The task is to find the share of Ge replaced by Si at which the formation energy of ZrFe6Ge6 (P6/mmm) reaches -0.52 eV/atom, within 0.02 eV/atom. Calculations with PBEsol in GPAW answer this. Calculations are available only at 0, 16.7, 50, 83.3 and 100 %.

The starting point is 0 %. There the value is -0.35 eV/atom. The first run used an extreme setting. Its value was too high. Only settings on one side remain. The next run uses 16.7 %. It gives -0.40 eV/atom.

By a straight line through the last two results, the target lies at about 57 %. Of the available settings, 50 % is nearest. It yields -0.46 eV/atom. A straight line through the last two runs reaches the target at about 83 %. The nearest available setting is 83.3 %. It gives -0.55 eV/atom. Between 50 % and 83.3 % there is no further setting. Their results enclose the target of -0.52 eV/atom. Neither lies within the tolerance. 83.3 % is closest, with -0.55 eV/atom. The target would be reached at about 72 % on a straight line.